Which biaxial strain in the (10-10) plane gives SrGaGeH (P3m1) a minimum optical phonon frequency of 118.2 cm⁻¹, within 0.7 cm⁻¹? This is determined with r2SCAN in GPAW 26.7.0. No settings other than -2, -1, 0, +1 and +2 % are available for runs.

At -2 % the result is 121.2 cm⁻¹. The result of the first run, made at an end of the range, is too high. Only settings on one side are left, and -1 % comes next, giving 118.4 cm⁻¹. This is within the tolerance. The search is complete after two runs.